For SiSn3C4 (P-43m), we ask which biaxial strain in the (001) plane gives a strain normal to the plane of 0.9 %, with a tolerance of 0.2 %, and answer it with PBE runs in CP2K 2026.2. Runs can be performed at -2.4, -1.2, +1.2 and +2.4 %, but not at any intermediate setting.

A first run at +2.4 % gives -1.9 %. The value we have is too low, and a crystal that is stretched in a plane usually gets thinner across it. This places the next run at +1.2 %, which returns -0.9 %. By a linear estimate the target lies near -1.0 %. The nearest setting we can use is -1.2 %, which gives 0.9 %. This is within the tolerance, so the search ends here after three runs.